### Looking through crystals that contain cadmium for a given minimum direct gap

Among 14 crystals that contain cadmium, I searched for one with a minimum direct gap of 1.559 eV, to within 0.100 eV, calculating candidates one by one with HSE06@PBE in GPAW 26.7.0. Before these calculations I relaxed the structures with r2SCAN.

Each candidate is listed with its mean atomic mass, known beforehand.

| candidate | structure | mean atomic mass (u) |
|---|---|---|
| Mg2CdGeO4 | Cm | 37 |
| Zn2CdO3 | P3m1 | 49 |
| CdSiGeSnO7 | P1 | 40 |
| Mg6ZnCdO8 | P2/m | 28 |
| MgCdSe2 | R-3m | 74 |
| Cd3HgSe2S2 | Pmm2 | 95 |
| ZnCdSeS | Pmc2_1 | 72 |
| Mg3Cd3SeS5 | P3m1 | 54 |
| Cd2TeSe | P-4m2 | 108 |
| K4CdAs2 | R-3m | 60 |
| MgCdHg2Se4 | Pmm2 | 107 |
| ZnCd2SeS2 | I-4m2 | 72 |
| Cd2Pb6Se5S3 | Pm | 122 |
| Mg2Cd2Te3Se | Cm | 92 |

I rely on a trend seen in earlier results for crystals that contain cadmium: those with a higher mean atomic mass mostly have a smaller minimum direct gap.

Starting with ZnCdSeS, I obtain a minimum direct gap of 1.927 eV. To bring the value down I go to a higher mean atomic mass: MgCdSe2 at 74 u gives 1.596 eV. That matches the target of 1.559 eV, so the search ends here after two runs.